The question is which of 13 crystals of three elements reaches a longitudinal speed of sound of 5.0 km/s, within 0.2 km/s. Each candidate is calculated in turn, with r2SCAN in the unnamed code.

Earlier calculations give the mean nearest-neighbour distance of each candidate. The table lists them.

| candidate | structure | mean nearest-neighbour distance (Å) |
|---|---|---|
| Ge2N2O | Cmc2_1 | 1.7836 |
| Nb2SiC | P4/mmm | 2.4146 |
| Si3GeO8 | P2/m | 1.7850 |
| Hf2SiC | P4/mmm | 2.4995 |
| V2FeMo | Heusler | 2.5559 |
| MoSiC2 | P3m1 | 1.9325 |
| ZnAl2O4 | spinel | 1.9172 |
| Ta3Al2W3 | R32 | 2.6061 |
| YGaO3 | P6_3cm | 1.9874 |
| Ga2AsP | P3m1 | 2.3878 |
| ZrHfSi4 | P-1 | 2.5571 |
| InAg2Au | P-3m1 | 2.8926 |
| BaClF | P4/nmm | 2.8429 |

Earlier results for crystals of three elements show a trend. Those with a larger mean nearest-neighbour distance mostly have a lower longitudinal speed of sound. This guides the choice of candidates.

Start with MoSiC2. The run gives 8.1 km/s. The result is too high. Next is a crystal with a larger mean nearest-neighbour distance: ZrHfSi4, with 2.5571 Å. It gives 6.4 km/s. The last result is too high, so the search moves to a larger mean nearest-neighbour distance. BaClF (2.8429 Å) gives 4.1 km/s. A straight line through the last two results puts the target at a mean nearest-neighbour distance of about 2.7311 Å. Of the candidates left, Ta3Al2W3 comes nearest with 2.6061 Å, and it gives 4.9 km/s. It matches 5.0 km/s within the tolerance. The search ends with this crystal.